Among 13 crystals that contain indium, one with a volume per atom of 21.50 Å³, to within 0.60 Å³, is sought. Each candidate is calculated in turn with r2SCAN in GPAW 26.7.0. The candidates and their known mean atomic masses are:

```
candidate    structure  mean atomic mass (u)
AlInHgTe2S2         C2                 94.53
Sc2AlInN4         Cmmm                 35.97
In2CuAgAu         P3m1                119.61
Zr2InB        P6_3/mmc                 77.02
ScAlInN3          P3m1                 38.13
In3BP4           P-43m                 59.90
In8AsP7             R3                 75.64
YSc2InO6            R3                 38.96
MgInPd2        Heusler                 87.99
AlGa4In3As8         Pm                 78.11
InB2PN2           P3m1                 32.57
In2AsP            P3m1                 83.88
CaInAu2        Heusler                137.21
```

Earlier results for crystals that contain indium show that those with a higher mean atomic mass mostly have a larger volume per atom. This trend guided the choice of candidates. For AlGa4In3As8, the first candidate, the volume per atom comes out as 24.88 Å³. With the value too high, the next candidate is In3BP4, with a lower mean atomic mass (59.90 u). It yields 21.51 Å³. This crystal satisfies the target, and no further candidates are needed.